To find the strain along [100] under uniaxial stress for which the volume per atom of Cd2Pb8Te5S5 (Cm) is 30.29 Å³ (within 0.04 Å³), I ran a series of SevenNet-0 calculations in SevenNet 0.13.0. Only -2, -1, 0, +1 and +2 % can be used as settings.

At 0 %, the first calculation yields 30.70 Å³. I found the value to be too high. As stretching a crystal usually gives it more volume, the next setting to try was -2 %, and it gave 30.28 Å³. That is close enough to the target of 30.29 Å³, and no further runs were needed. An interpolation between the runs places exactly 30.29 Å³ at about -1.95 %.